Using PET-OMAD-S in UPET, we look for the strain along [111] under uniaxial stress at which the mean nearest-neighbour distance of SiGe (zinc blende) equals 2.385 Å to within 0.001 Å. Keep in mind that calculations are available only at -2, -1, 0, +1 and +2 %, so the answer has to be one of these settings.

At 0 %, the first calculation yields 2.397 Å.

So far the result is too high. Recall that stretching a crystal usually moves its atoms apart. Following that, we try -1 % next and obtain 2.385 Å.

This is within the tolerance, so the search stops here.